The target is a mean nearest-neighbour distance of 2.3989 Å ± 0.0030 Å for ZnGeAs2 (I-42d). The thickness of a film with (110) faces is varied and each setting is evaluated with PET-OMat-S in UPET. Calculations are available only at the following settings: 4.1, 6.1, 8.1 and 10.2 Å.

An initial run at 10.2 Å gives 2.4518 Å. An extreme setting was tried first. Its result was too high, which leaves only the settings on one side of it. Of these, 6.1 Å is run next and gives 2.4431 Å.

The last step moved toward the target but not far enough. The next run, at 4.1 Å, gives 2.3968 Å. The target of 2.3989 Å is thus reached within tolerance after three runs.